**TaS2 (R-3m): reaching a target Fermi velocity by varying the pressure**

Question: at which pressure does the Fermi velocity of TaS2 (R-3m) reach 5.77 ×10⁵ m/s, within 0.02 ×10⁵ m/s? Calculations with r2SCAN in GPAW answer it. The crystal structures come from an earlier relaxation with r2SCAN+D3(BJ). Runs are available only at 0, 2, 4 and 6 GPa.

The search starts at 4 GPa. The result is 5.61 ×10⁵ m/s. Too low. A second run at 2 GPa shows which way to go. It gives 5.45 ×10⁵ m/s. A straight line through the last two runs reaches the target at about 6.0 GPa. The nearest setting available is 6 GPa. It gives 5.76 ×10⁵ m/s. This is within the tolerance. The search ends.

The table below gives every run described above, in order.

| pressure (GPa) | mean Fermi velocity (×10⁵ m/s) |
|---|---|
| 4 | 5.61 |
| 2 | 5.45 |
| 6 | 5.76 |